What we set out to find was the biaxial strain in the (10-10) plane that brought the density of WSiC2 (P6_3mc) to 8.69 g/cm³ within 0.02 g/cm³, using PBE calculations in VASP. Only the settings -3.6, -2.4, -1.2 and 0 % are admissible for the calculations.

The first run, at 0 %, gave 8.31 g/cm³.

Since stretching a crystal usually lowers its density, and our value was too low, we went to -1.2 % next. It came out at 8.44 g/cm³.

The linear estimate from the last two runs put the target at about -3.5 %, so we went to -3.6 %, the nearest available setting. That gave 8.68 g/cm³.

That landed within the tolerance, which ended the search.